This section searches 15 point defects in crystals that contain silicon for a maximum gap near the Fermi level of 3.167 eV, with a tolerance of 0.100 eV. We compute the maximum gap near the Fermi level of one candidate after another with PBEsol in VASP 6.6.1. For each candidate, the distance to the site's neighbours is already known from previous calculations. The table collects these values.

| candidate | crystal structure | defect | mean distance to neighbours (Å) |
|---|---|---|---|
| Si3SnO8 | Pmmm | Al-doped, cell of 36 atoms | 1.8926 |
| MgZnSiO4 | Cm | Ga-doped, cell of 28 atoms | 1.8676 |
| Si7Ge | Pmm2 | Sn-doped, cell of 32 atoms | 2.5379 |
| SiGeN2O | Cm | Sb-doped, cell of 30 atoms | 2.0422 |
| SiGe5N8 | Pm | 20% Ce | 2.2361 |
| Si2CN4 | Aea2 | Sn-doped, cell of 28 atoms | 1.8802 |
| SiC | zinc blende | Ga-doped, cell of 32 atoms | 1.9973 |
| HfSiGe2O8 | Cmmm | 6.25% N | 1.9871 |
| Si5Ge | I-4m2 | Sb-doped, cell of 30 atoms | 2.5976 |
| In2Si2O7 | C2/m | Sb-doped, cell of 33 atoms | 1.9631 |
| SiO2 | rutile | 6.25% H | 1.8423 |
| Si5GeN8 | I-4 | 10% Al | 1.8798 |
| AlAgSiO4 | I-4 | Ge-doped, cell of 35 atoms | 1.7785 |
| Si3N4 | P6_3/m | Al-doped, cell of 28 atoms | 1.8329 |
| SiGeO4 | Cmmm | Ti-doped, −2.25% biaxial strain in the (001) plane, cell of 24 atoms | 1.9040 |

The choice of the next candidate follows a trend seen in earlier results for point defects in crystals that contain silicon: a larger distance to the site's neighbours mostly comes with a smaller maximum gap near the Fermi level. The search starts with SiO2 with 6.25% H. Its maximum gap near the Fermi level is 3.946 eV. This result is too high, so we turn to a crystal with a larger distance to the site's neighbours: Ga-doped SiC, whose distance to the site's neighbours is 1.9973 Å. It gives 1.277 eV. From a linear estimate through the last two points, the target requires a distance to the site's neighbours near 1.8875 Å. The nearest remaining candidate is Al-doped Si3SnO8, at 1.8926 Å, which gives 3.105 eV. This crystal matches the target 3.167 eV and ends the search after three runs.